# How the minimum direct gap of GaIn2P3 (P3m1) depends on strain along [0001] under uniaxial stress: status of the search

The question for GaIn2P3 (P3m1) is at which strain along [0001] under uniaxial stress its minimum direct gap reaches 0.56 eV, within 0.01 eV. I am answering it with LDA calculations in SIESTA 5.4.2. For the structures I used geometries previously relaxed with PBEsol. I have set up calculations at -0.75, 0, +0.75 and +1.5 % only. Settings between these values are not possible.

I started at 0 %, which gives 0.53 eV. The value is below the target, and with a single point I cannot tell which way to move. I tried +1.5 % next and got 0.46 eV. The linear estimate from the last two runs is about -0.64 %. At -0.75 %, the nearest setting I can use, the result is 0.56 eV. That is close enough to the target of 0.56 eV, and the search ends here.